For Ga8In2Sb5As5 (Cm), the biaxial strain in the (001) plane is to be found at which the strain normal to the plane comes to 1.41 % ± 0.20 %. Each setting is calculated with PBEsol in the unnamed plane-wave code. Calculations are available only at the following settings: -2, -1, +1 and +2 %.

The first run, at +2 %, gives -1.67 %. The value so far is too low. Since a crystal that is stretched in a plane usually gets thinner across it, the next run moves to +1 %, which gives -1.00 %.

From the last two results a linear estimate of -2.6 % follows. The nearest available setting to this is -2 %, which gives 1.46 %. The deviation from the target is now within the tolerance. The search therefore ends after three runs.